Candidates among crystals of space group Cmc2_1 for a chosen bulk modulus

Among 14 crystals of space group Cmc2_1, one with a bulk modulus of 57.7 GPa (tolerance 5.0 GPa) is sought. The bulk modulus is calculated candidate by candidate using SevenNet-l3i5 in SevenNet. The volume per atom of each candidate, known from earlier calculations, is listed below.

| candidate | volume per atom (Å³) |
|---|---|
| Ca2Nb2O7 | 13.567 |
| Cu2SiO3 | 12.573 |
| MoP2 | 14.920 |
| Ag2SiSe3 | 25.443 |
| LaSbO4 | 14.045 |
| InB2N3 | 8.428 |
| BaSrCuP2 | 27.288 |
| La2SeSO2 | 20.319 |
| Si5Sn | 24.164 |
| MgTiSnO5 | 12.618 |
| MgZnCdS3 | 23.111 |
| La2Hf2O7 | 14.811 |
| Zn3Te2Se | 27.551 |
| Al3As2P | 22.481 |

Earlier results for crystals of space group Cmc2_1 show that those with a larger volume per atom mostly have a lower bulk modulus, which guides the choice of candidate.

First, Ca2Nb2O7 is calculated: 100.2 GPa. This is too high, so a crystal with a larger volume per atom is tried next: MoP2, whose volume per atom is 14.920 Å³. It gives 167.2 GPa. The result for MoP2 moved away from the target, against the rule of thumb, so the volume per atom is not all that counts. As the result is too high, the search moves to a larger volume per atom, choosing BaSrCuP2 (27.288 Å³). This gives 39.6 GPa. Drawing a straight line through the two latest results gives a volume per atom of about 25.534 Å³. Ag2SiSe3, with 25.443 Å³, is the nearest of those remaining and gives 42.1 GPa. As the result is too low, the search moves to a smaller volume per atom, choosing Si5Sn (24.164 Å³). This gives 61.8 GPa. Si5Sn meets the target with 61.8 GPa, after five runs.